### Finding the share of Se replaced by Te that gives GeSe (single layer) the lattice parameter a I want

To find the share of Se replaced by Te at which GeSe (single layer) has a lattice parameter a of 4.1001 Å (within 0.0200 Å), I ran a series of PBE calculations with VASP 6.6.1. The choice is restricted to 0, 25, 50, 75 and 100 %, since those are the only settings at which runs can be made.

Starting at 75 %, the calculation yields 4.1979 Å. That is too high, and since a single run does not show which way to go, a second run was made at 25 %, giving 4.0487 Å. A straight line through the last two runs reaches the target at about 42 %. The nearest available setting is 50 %, which gives 4.1389 Å. The target of 4.1001 Å lies between the results for 25 % and 50 %, which are neighbouring settings, but neither result is within the tolerance. The closest is 50 % at 4.1389 Å, and a straight line between the two results would reach the target at about 39 %.

All of the runs mentioned so far are collected below, in the order in which they were made.

```
share replaced (%)   a (Å)
75                  4.1979
25                  4.0487
50                  4.1389
```